Using PBE in GPAW 26.7.0, we searched among 12 films that contain silicon for one whose work function is 4.255 eV, allowing a deviation of 0.020 eV, and calculated the candidates one by one. The table below lists the mean nearest-neighbour distance of the candidates, taken from calculations carried out earlier.

```
candidate        crystal structure                    film  mean nearest-neighbour distance (Å)
TaSi2(0001)                 P6_422                   8.8 Å                                 2.60
TiMoSi4(110)                  F222                   6.1 Å                                 2.45
HfSi2(100)                    Fddd                   3.8 Å                                 2.53
NiSi(001)                        –  8 Å, Si at the surface                                 2.28
CaGa3Si(100)                  I4mm                   6.8 Å                                 2.69
ZrHfSi4(100)                  Pmma                   7.3 Å                                 2.53
YGaSi(11-20)                     –  8 Å, Si at the surface                                 2.68
Pt2Si3(0001)              P6_3/mmc                  12.1 Å                                 2.45
Si2Ge3C3(11-20)               P3m1                   4.9 Å                                 1.90
Rh2SiGe(100)                Pmn2_1                   9.6 Å                                 2.41
TiSiGe(100)                   Fdd2                   3.7 Å                                 2.51
W2MoSi6(001)                  C2/m                   8.9 Å                                 2.53
```

Among films that contain silicon, a larger mean nearest-neighbour distance has generally gone together with a smaller work function in earlier results, so the search was steered accordingly.

The search opened with NiSi(001), which gave 4.524 eV.

With the value above the target, we moved to TiSiGe(100), whose mean nearest-neighbour distance of 2.51 Å is larger, and found 3.966 eV.

A straight line through the last two results puts the target at a mean nearest-neighbour distance of about 2.39 Å. Of the remaining candidates, Rh2SiGe(100) comes nearest with 2.41 Å, and it gave 4.622 eV.

The result was too high. We therefore chose a candidate with a larger mean nearest-neighbour distance, TiMoSi4(110) with 2.45 Å, and obtained 4.243 eV.

This is the crystal that was sought, so the search ended here after four runs.